Problem: at which strain along [11-20] under uniaxial stress does the minimum direct gap of ZnSiO3 (R32) reach 3.60 eV, within 0.01 eV? I answer this with PBEsol calculations in GPAW 26.7.0. For the calculations, I am limited to 0, +1.5, +3 and +4.5 %.

A first run at +4.5 % yields 3.38 eV. I began with the setting at the end of the range. The value there is too low, so the remaining candidates all lie on one side, and I continue with +3 %, which gives 3.45 eV. A linear estimate from the last two runs puts the target at about -0.2 %. I use the nearest setting, 0 %, and obtain 3.60 eV. Answer: 0 %. The value there, 3.60 eV, meets the target after three runs.

Here is the full list of runs, kept in the order I ran them.

| strain (%) | minimum direct gap (eV) |
|---|---|
| 4.5 | 3.38 |
| 3 | 3.45 |
| 0 | 3.60 |